Calculations with HSE06, carried out in VASP 6.6.1, are used to find the biaxial strain in the (001) plane at which HfTiO4 (Cmmm) has a minimum direct gap of 3.82 eV, to within 0.01 eV. Structural relaxation preceded the calculations and was carried out with PBEsol. At settings other than -1.6, -0.8, 0, +0.8 and +1.6 %, no runs could be done.

A first run is made at 0 %. It gives 3.88 eV. The value lies above the target. To establish the direction of change, a further run is made at +0.8 %, which yields 3.85 eV. A linear estimate from the last two results places the target near +1.60 %. The run is made at +1.6 %, the closest available setting, and yields 3.82 eV. The result therefore agrees with the target of 3.82 eV within the tolerance, and no further run is needed.